Which biaxial strain in the (0001) plane brings the density of ZnTe (wurtzite) to a set value?

The task is to find the biaxial strain in the (0001) plane at which ZnTe (wurtzite) has a density of 5.35 g/cm³, within 0.01 g/cm³. Calculations with PBE in VASP 6.6.1 provide the answer. Only the settings -0.5, 0, +0.5 and +1 % are available for runs.

A first calculation at 0 % gives 5.43 g/cm³. So far the result is too high. We know that stretching a crystal usually lowers its density. This tells us which side to search, and the next run uses +1 %, which gives 5.35 g/cm³. That meets the target within the tolerance. The search ends here, after two runs.